Here the aim is to adjust the biaxial strain in the (0001) plane until the mean nearest-neighbour distance of GaIn2As3 (P6_3mc) comes within 0.001 Å of 2.574 Å. Each run is a calculation with PBE in GPAW. Only the settings -1, -0.5, 0, +0.5 and +1 % are available for the calculations.

At 0 %, the calculated value is 2.586 Å.

The current value is too high. From physics we expect the following: stretching a crystal usually moves its atoms apart. Following this, we continue with -0.5 % and obtain 2.580 Å.

If we draw a straight line through the last two runs, it meets the target at roughly -1.00 %. We therefore take the nearest available setting, -1 %, and obtain 2.574 Å.

Since this value is close enough to the target of 2.574 Å, the search is complete. It took three runs.